# The thickness of a film with (110) faces that gives Li2S (antifluorite) a chosen ionisation energy

At which thickness of a film with (110) faces does the ionisation energy of Li2S (antifluorite) reach 5.31 eV? A deviation of 0.01 eV is allowed. The runs use PBE in GPAW. The settings at which a calculation may be performed are restricted to 4, 6, 8.1 and 10.1 Å.

The first result is 5.37 eV. It comes from the run at 8.1 Å. The value is above the target. The direction is not yet known. A second run at 10.1 Å gives 5.41 eV. Wrong direction. The next setting is 6 Å, on the opposite side. Its result is 5.31 eV. The value is close enough to the target. No further runs are needed.